Debye temperature of MgGa2Te4 (I-4) as a function of share of Te replaced by Se

The Debye temperature of MgGa2Te4 (I-4) was to be brought to 193.71 K, within 3.00 K, by choice of the share of Te replaced by Se. The runs used r2SCAN in the unnamed plane-wave code. The set of settings was fixed in advance at 0, 25, 50, 75 and 100 %, so runs could be made at these values only.

At 100 %, the first run gave 245.08 K.

With the first run already at the end of the available settings and its result too high, only one side was left to search. The run at 50 % followed and gave 215.59 K.

The step had helped but fell short, and a run further on at 25 % gave 201.96 K.

From the last two runs, a linear estimate pointed to about 10 %. At 0 %, the nearest setting available, the result was 191.94 K.

With this the target was reached within the tolerance. The search took four runs in total.